# Screening crystals that contain indium for a target maximum zone-centre phonon frequency without LO shift

I am looking for a crystal among 13 crystals that contain indium whose maximum zone-centre phonon frequency without LO shift is 168.8 cm⁻¹, give or take 20.0 cm⁻¹. Each candidate is calculated separately with PET-OMat-S in UPET. The table below lists the bulk modulus of each candidate from earlier calculations.

| candidate | structure | bulk modulus (GPa) |
|---|---|---|
| InAlN2 | R-3m | 188.95 |
| AlInB2N4 | P3m1 | 207.46 |
| In2CuAuSn4 | P-3m1 | 31.95 |
| Hf4In2BO | P-3m1 | 106.53 |
| YIn4N5 | I4/mmm | 156.29 |
| K2InCoF6 | Fm-3m | 56.56 |
| YIn5N6 | C2/m | 164.94 |
| Ga2InBi3 | I-4m2 | 33.41 |
| TaInAs | C2 | 92.10 |
| In5As2P3 | I-4m2 | 53.78 |
| Al3Ga2InSb6 | P3m1 | 42.99 |
| AlGaIn2Sb3As | Cm | 44.10 |
| Nb6AlIn | Pm-3 | 141.51 |

I picked the candidate using earlier results for crystals that contain indium, where the maximum zone-centre phonon frequency without LO shift is mostly higher when the bulk modulus is higher. I began with K2InCoF6. Its maximum zone-centre phonon frequency without LO shift comes out as 412.9 cm⁻¹. Above the target, so next comes In2CuAuSn4, whose bulk modulus is lower at 31.95 GPa. It gives 149.8 cm⁻¹. That matches the target of 168.8 cm⁻¹, and the search ends after two runs.